At what pressure does the lattice parameter a of AlB4As2N3 (Cm) reach 8.016 Å within 0.001 Å? Runs with rev-vdW-DF2 in VASP 6.6.1 settle this. Calculations are available only at 0, 1, 2, 3 and 4 GPa, so the answer must be chosen from these settings.

At 0 GPa, the starting point, the result is 8.023 Å.

The value so far is too high. Since pressure usually shortens the lattice parameters, the next run uses 2 GPa, which gives 8.008 Å.

A straight line through the two latest results gives about 0.9 GPa for the target. The nearest available setting, 1 GPa, yields 8.016 Å.

The target of 8.016 Å is thereby reached within the tolerance, after three runs in total.